Selection from crystals of space group C2/m by minimum direct gap

Which of 12 crystals of space group C2/m has a minimum direct gap of 3.752 eV, within 0.100 eV? Candidates are calculated one after another with PBEsol in GPAW.

The table below lists the mean nearest-neighbour distance of every candidate, as obtained in earlier calculations.

```
candidate    mean nearest-neighbour distance (Å)
AlGaSe3                                   2.4434
Ba2LaAg5Te6                               2.8721
Sc2O3                                     2.0252
Sc2Ti2O7                                  1.8724
Ge3Te2Se                                  2.8465
Hf3N4                                     2.1463
HfTiGe2O8                                 1.9303
Bi4PClO4                                  2.3891
Ba2CaB2O6                                 1.7209
Sr2BiSbO6                                 2.1297
NaLiY2Se4                                 2.8452
Cs2GeSe3                                  2.7481
```

For crystals of space group C2/m, earlier calculations indicate that the minimum direct gap is mostly smaller where the mean nearest-neighbour distance is larger. Candidates are selected with this in mind.

1. For HfTiGe2O8, the first candidate, the minimum direct gap comes out as 1.415 eV.
2. Since the value is too low, Ba2CaB2O6 is calculated next for its smaller mean nearest-neighbour distance of 1.7209 Å. The result is 4.129 eV.
3. From a straight line through the two latest results, a mean nearest-neighbour distance of about 1.7500 Å is expected. Of the remaining crystals, Sc2Ti2O7 (1.8724 Å) is nearest, giving 3.809 eV.

This matches 3.752 eV within the tolerance, so the search is concluded with this crystal.